Which of the crystals of space group P-62m that contain silicon has the wanted elastic constant C12

The target is an elastic constant C12 of 140.9 GPa, within 4.0 GPa. There are 11 crystals of space group P-62m that contain silicon to choose from. Candidates are calculated one by one, using SevenNet-l3i5 in SevenNet.

Each candidate's volume per atom comes from an earlier calculation. The table gathers these values.

\begin{tabular}{lr}
\hline
candidate & volume per atom (Å³) \\
\hline
Ta3Co3SiGe2 & 14.0 \\
Zr3CuPd3Si2 & 16.8 \\
ZrHfFe2Si2 & 14.7 \\
FeRhSi & 13.6 \\
Zr3Cu3PdSi2 & 16.0 \\
Ti3Co3Si2Ge & 13.2 \\
Mg6Si2B & 18.0 \\
ZrHfMn2Si2 & 15.3 \\
Ta6Si2B & 15.7 \\
YGaSi & 20.1 \\
PdPtSi & 14.7 \\
\hline
\end{tabular}

Earlier results cover crystals of space group P-62m that contain silicon. In them, the elastic constant C12 is mostly lower where the volume per atom is larger. This helps decide which candidate to try.

Start with Ta3Co3SiGe2. The calculation gives 149.5 GPa. Too high. The next candidate needs a larger volume per atom. That is ZrHfFe2Si2, at 14.7 Å³. Its result is 142.3 GPa. This crystal meets the target of 140.9 GPa. The search is complete.